A wanted mean nearest-neighbour distance for LaInN2 (P4/mmm), reached by changing the pressure

Goal: the pressure at which the mean nearest-neighbour distance of LaInN2 (P4/mmm) reaches 2.432 Å, within 0.002 Å. Calculations use PBEsol+D3 in GPAW. Calculations can be done for 0, 3, 6 and 12 GPa and for no other settings.

First setting 3 GPa. The value comes out as 2.445 Å. The value so far is too high. It is known that pressure usually brings the atoms closer together. So the next setting is 6 GPa. It gives 2.433 Å. This is close enough. The search is complete after two runs.